On the longitudinal speed of sound of crystals that contain germanium and the search for a target value

To identify which of 11 crystals that contain germanium has a longitudinal speed of sound of 4.435 km/s within 0.100 km/s, we compute the longitudinal speed of sound of individual candidates sequentially with PET-MAD-S 1.6 in UPET.

The candidates and their known mean atomic mass are listed as follows.

\begin{tabular}{lrr}
\hline
candidate & structure & mean atomic mass (u) \\
\hline
Cd2SiGeO6 & R3 & 42.2 \\
HgGeTe2 & R-3m & 132.1 \\
Ge9Sn & Imm2 & 77.2 \\
Ga4GeSb2Se & I-42m & 84.3 \\
Si3Ge2Sn3 & Cm & 73.2 \\
TiCu4GeS6 & Cm & 47.3 \\
PdRuSiGe & P2\_1 & 77.1 \\
Cs2GeSnBr6 & P4/mmm & 93.7 \\
Si4GeSn & C222\_1 & 50.6 \\
ZrGe & rock salt & 81.9 \\
Si2Ge3Sn & P3m1 & 65.5 \\
\hline
\end{tabular}

The choice of the next candidate is informed by earlier results for crystals that contain germanium, in which the longitudinal speed of sound tends to be lower where the mean atomic mass is higher.

The search starts with Si2Ge3Sn, which gives 5.029 km/s. With the result too high, Ge9Sn is selected for its higher mean atomic mass (77.2 u). Its calculated value is 4.398 km/s. Accordingly, this is the crystal in question, and the search ends here.